Search over strain along [001] under uniaxial stress for Nb2V2CN3 (Imm2). Goal: volume per atom 10.11 Å³ ± 0.02 Å³. Each run uses PET-MAD-S 1.6 in UPET 0.3.1. The available settings are limited to -3, -1.5, 0, +1.5 and +3 %.

First run, at 0 %: 9.92 Å³.
The result so far is too low, and stretching a crystal usually gives it more volume. This points to +1.5 %, which gives 10.02 Å³.
By a linear estimate the target lies at about +2.9 %. The next run is at the nearest available setting, +3 %: 10.12 Å³.
This meets the target of 10.11 Å³ within tolerance, so no further runs are needed.

The table gives every run in chronological order.

```
strain (%)  volume per atom (Å³)
0                           9.92
1.5                        10.02
3                          10.12
```